**A search for a given minimum direct gap among crystals that contain cadmium**

In this exercise, the minimum direct gap of 10 crystals that contain cadmium is calculated one at a time with LDA in GPAW until one comes within 0.07 eV of 2.27 eV. Before these calculations, the structures had been relaxed with another method, r2SCAN. The following table gives the mean atomic mass, which is known in advance for all candidates:

```
candidate,mean atomic mass (u)
Ga2CdO4 (spinel),45
MgCdTe2 (P-4m2),98
MgCd5S6 (P31m),65
ZnCd2Te3 (Imm2),112
Hf4ZnCdO10 (Amm2),66
Li2CdGeTe4 (I-42m),89
CdSeO4 (Pmn2_1),43
ZnCdTe2 (P3m1),108
CdPbS2 (P3m1),96
CdSnP2 (I-42d),73
```

Earlier results for crystals that contain cadmium show that those with a higher mean atomic mass mostly have a smaller minimum direct gap, and this guides the choice. Starting with MgCdTe2, the result is 1.20 eV. Too low. A lower mean atomic mass is needed, so CdSnP2 (73 u) is next, giving 0.17 eV. Moving to CdSnP2 took the value away from the target. Since mean atomic mass does not tell the whole story, the search continues. Since the result is too low, we pick a crystal with a lower mean atomic mass, namely Ga2CdO4 (45 u), and get 1.73 eV. That is too low, so the next candidate should have a lower mean atomic mass: CdSeO4, with 43 u. It gives 2.24 eV. That is within the tolerance, so this crystal is the answer, found after four runs.